**The strain along [1-100] under uniaxial stress at which MoN2 (P6_3/mmc) reaches the wanted band gap**

For MoN2 (P6_3/mmc), we want a band gap of 0.99 eV (within 0.01 eV) and ask which strain along [1-100] under uniaxial stress gives it. Calculations with optB86b-vdW in VASP were used to find out. Only the settings 0, +0.8, +1.6 and +2.4 % were possible for the runs.

We started at 0 % and got 1.12 eV.

The value from the first run, at the extreme setting, was too high. With only one direction left to go, we moved on to +1.6 %. This run gave 1.03 eV.

A straight line through the last two runs reaches the target at about +2.31 %. The nearest setting we can use is +2.4 %, and it gives 0.99 eV.

That lies within the tolerance of the target, so no more runs are needed.